This search looks among 12 crystals of space group C222 that contain palladium for one with a mean nearest-neighbour distance of 2.77 Å, within 0.01 Å. Candidates are calculated one by one with PBEsol in VASP 6.6.1. The following table lists the candidates with their mean atomic mass, known beforehand.

| candidate | mean atomic mass (u) |
|---|---|
| AuPdBi8 | 197.5 |
| AgPdSn8 | 116.4 |
| PdPtSn8 | 125.1 |
| In4AuPdSb4 | 125.0 |
| Pd2SiGe | 78.4 |
| AuPdSn8 | 125.3 |
| CuPdSn8 | 112.0 |
| In8CdPd | 113.7 |
| Ca2Au3PdSi4 | 89.0 |
| Na4AuPd3Pb4 | 119.7 |
| NiPdSn8 | 111.5 |
| Sr2AuPd3Ge4 | 98.2 |

For crystals of space group C222 that contain palladium, earlier results link the mean atomic mass and the mean nearest-neighbour distance. A higher mean atomic mass mostly means a larger mean nearest-neighbour distance. The choice of candidates follows this rule.

The first candidate is AuPdBi8. Its mean nearest-neighbour distance comes out at 2.92 Å.

Since the value is too high, we move to a lower mean atomic mass. The candidate is AuPdSn8 (125.3 u), which gives 2.80 Å.

A straight line through the last two results puts the target at a mean atomic mass of about 107.3 u. Of the candidates left, NiPdSn8 comes nearest, with 111.5 u. It gives 2.71 Å.

Joining the last two results by a straight line points to a mean atomic mass near 120.7 u. Na4AuPd3Pb4 is nearest among those left, with 119.7 u, and gives 2.88 Å.

A straight line through the last two points suggests a mean atomic mass of about 114.4 u. The candidate left that comes nearest is In8CdPd, with 113.7 u. It gives 2.77 Å.

The result is close enough to the target of 2.77 Å. This crystal is the answer, found after five runs.